The aim is to find, among 10 crystals that contain potassium, one whose mean nearest-neighbour distance equals 2.59 Å within 0.05 Å. Candidates are calculated one at a time with WC, using SIESTA.

The candidates and their known mean atomic mass are as follows.

```
candidate,mean atomic mass (u)
K3BrCl2 (Immm),45
KFe2BiAs (I4mm),87
KMg2ScF8 (Cm),24
K2Te (antifluorite),69
KCuWCl6 (F-43m),55
K3SbBr6 (Fm-3m),72
Rb2KFeF6 (Fm-3m),38
KScO2 (R-3m),29
K3I2Br (P-3m1),75
K5AuI2O2 (Pbam),68
```

Earlier results for crystals that contain potassium link a higher mean atomic mass to a larger mean nearest-neighbour distance in most cases, and the candidates are chosen accordingly. As the first candidate, K3SbBr6 has a mean nearest-neighbour distance of 3.05 Å. To lower the result, we select KCuWCl6, with a lower mean atomic mass of 55 u. Its value is 2.56 Å. This crystal is therefore the one sought, found after two runs.